# Mean nearest-neighbour distance of In3Ni2Cu3Pd4 (P3m1) as a function of pressure

PBEsol calculations in VASP 6.6.1 locate the pressure that gives In3Ni2Cu3Pd4 (P3m1) a mean nearest-neighbour distance of 2.558 Å, within 0.002 Å. We can run calculations only at 0, 3, 6 and 9 GPa.

The first run, at 6 GPa, gives 2.546 Å. The current result is too low, and pressure usually brings the atoms closer together. The search therefore tries 3 GPa next and obtains 2.559 Å. This lies within the tolerance around the target of 2.558 Å, so the search stops after two runs. Between the calculated points, the value reaches exactly 2.558 Å at roughly 3.23 GPa.